Dependence of the density of CoH2O2 (P-3m1) on biaxial strain in the (0001) plane

Target: a density of 3.93 g/cm³ for CoH2O2 (P-3m1), to within 0.01 g/cm³. Variable: biaxial strain in the (0001) plane. Calculations: rev-vdW-DF2, VASP. Calculations are available only at -1.6, -0.8, 0, +0.8 and +1.6 %.

Starting at 0 %, the value obtained is 4.00 g/cm³. It is known that stretching a crystal usually lowers its density. As the value so far is too high, the search continued with +1.6 %. The result was 3.93 g/cm³. The deviation from the target 3.93 g/cm³ is within the tolerance, so the search stops here.